Goal: find the pressure at which the lattice parameter c of GaAlN2 (Pmn2_1) is 5.09 Å, give or take 0.01 Å. The calculations are done with PBE in CP2K 2026.2. Only a fixed set of settings is available for runs, namely 0, 2, 4 and 6 GPa.

Starting at 4 GPa, we get 5.11 Å.

Given that pressure usually shortens the lattice parameters, and with the last value too high, the search moves on to 6 GPa. That run gives 5.09 Å.

This is close enough to the target of 5.09 Å, which ends the search after two runs.